There are 12 crystals that contain zinc to choose from, and the aim is a Debye temperature of 257.2 K, within 10.0 K. Each candidate's Debye temperature is computed separately at the MACE-MPA-0 level in MACE.

Each candidate's mean atomic mass is known from the outset and appears in the table that follows.

```
candidate      structure  mean atomic mass (u)
Sr3ZnO             Pm-3m                 68.85
ZnSn4Te5          I4/mmm                117.82
HfZn2SnO6         P2_1/c                 52.40
Zn3CoF8             C2/m                 33.92
Mg5ZnAl3GaO12         Cm                 24.07
Zn3CdO4            I-42m                 46.57
Zn2Cd2Se3S            Pm                 78.07
Zn6TeSO4              Cm                 51.33
ZrZnCu2Se4         I-42m                 74.95
MgZn5TeS5           P3m1                 53.26
Sc2Zn4FeGe2       I4/mmm                 61.39
Mg3Zn5Te8             Pm                 88.79
```

The choice is guided by earlier results for crystals that contain zinc, in which the Debye temperature is mostly lower where the mean atomic mass is higher.

For Sc2Zn4FeGe2, the first crystal calculated, the Debye temperature is 339.5 K. The next candidate, Zn2Cd2Se3S, has a higher mean atomic mass, namely 78.07 u, since the last result was too high. Its value is 218.8 K. A straight line through the last two results puts the target at a mean atomic mass of about 72.76 u. Of the remaining candidates, ZrZnCu2Se4 comes nearest (74.95 u), and it gives 159.2 K. With ZrZnCu2Se4, the value has moved in the wrong direction, so factors other than the mean atomic mass must play a part. The search goes on. As the result falls short of the target, the next candidate should have a lower mean atomic mass. Sr3ZnO, with 68.85 u, yields 256.6 K. This is the crystal that was sought, and the search ends after four runs.